# Which biaxial strain in the (111) plane brings the volume per atom of LiMg2Pt (Heusler) to a set value?

The task is to find the biaxial strain in the (111) plane at which LiMg2Pt (Heusler) has a volume per atom of 17.1 Å³, within 0.1 Å³. Calculations with PBE in VASP provide the answer. You can run the calculation only at -1, 0, +1 and +2 %.

You start at +1 % and obtain 16.8 Å³.

So far the result is too low. We know that stretching a crystal usually gives it more volume. This tells us which side to search, and the next run uses +2 %, which gives 17.1 Å³.

The value is within the tolerance, and the search ends after two runs.